Selecting from crystals of space group R3m that contain antimony by maximum zone-centre phonon frequency without LO shift

The target is a maximum zone-centre phonon frequency without LO shift of 159.19 cm⁻¹, with a tolerance of 20.00 cm⁻¹, among 10 crystals of space group R3m that contain antimony. Each candidate is calculated in turn with MACE-MPA-0 in MACE. Each candidate's bulk modulus comes from earlier calculations and is shown in the following table.

| candidate | bulk modulus (GPa) |
|---|---|
| B7Sb3P4 | 136.2 |
| SrHfNi2Sb2 | 64.1 |
| HgGeSb2 | 41.4 |
| In4BiSbP2 | 45.1 |
| GeSb7 | 35.5 |
| Al4Sb3As3P4 | 43.0 |
| SrLi3AuSb2 | 42.7 |
| SnSb7 | 32.8 |
| TiSbO3 | 95.2 |
| InB6Sb5P2 | 50.1 |

Among crystals of space group R3m that contain antimony, a higher bulk modulus has mostly gone with a higher maximum zone-centre phonon frequency without LO shift in earlier results, and the search uses this as a guide.

Starting with Al4Sb3As3P4, the calculation gives 434.22 cm⁻¹.

That is too high, so a crystal with a lower bulk modulus comes next: SnSb7, with 32.8 GPa. It gives 156.91 cm⁻¹.

Here the search is complete. This is the crystal that matches 159.19 cm⁻¹.